One candidate at a time, HSE06@PBE calculations in GPAW 26.7.0 give the band gap of 12 crystals of space group R3m, until one reaches 0.84 eV within 0.09 eV. The geometries come from an earlier relaxation with PBE. Each candidate's mean atomic mass is already available, as listed here.

| candidate | mean atomic mass (u) |
|---|---|
| CdPbTe2 | 143.7 |
| NaSbSeS | 63.9 |
| Si2GeSnO8 | 31.3 |
| Si4GeSnN8 | 29.7 |
| CdPbSe2 | 119.4 |
| ZrSi4GeN8 | 27.7 |
| Mg2SeS | 39.9 |
| SnPbO2 | 89.5 |
| GeTe | 100.1 |
| CdPbS2 | 95.9 |
| CaZnAsI | 76.8 |
| AlInHgO4 | 58.1 |

Previous work on crystals of space group R3m shows that their mean atomic masses and band gaps mostly move in opposite directions, which guides the selection.

Starting with AlInHgO4, we obtain a band gap of 1.43 eV. The last value is too high. A higher mean atomic mass points to CaZnAsI, at 76.8 u, which gives 1.83 eV. Contrary to the expectation from its mean atomic mass, CaZnAsI is further from the target. We continue with this in mind. Since the value exceeds the target, GeTe follows, with a higher mean atomic mass of 100.1 u. It yields 0.83 eV. This crystal is therefore the one sought, and the search ends after three runs.